### Finding the pressure at which Ni2Si (Pnma) reaches a given shortest interatomic distance

At what pressure does the shortest interatomic distance of Ni2Si (Pnma) reach 2.291 Å, to within 0.002 Å? We answer this with calculations using PBE in the unnamed code. We are restricted to the settings 0, 1.8, 4.2, 9 and 18 GPa, and no other runs can be performed.

Our first run is made at 18 GPa, and it gives 2.270 Å. At this stage the value is too low. It is known that pressure usually brings the atoms closer together, and so the setting 4.2 GPa should bring the value closer to the target. The run gives 2.302 Å.

A straight line through the last two runs reaches the target at about 8.9 GPa. The nearest available setting is 9 GPa, and it gives 2.291 Å. At 9 GPa we obtain 2.291 Å, within the tolerance of the target, and the search is complete after three runs.

For reference, every run from this exercise is collected in the following table in the order it was carried out.

```
pressure (GPa),shortest distance (Å)
18,2.270
4.2,2.302
9,2.291
```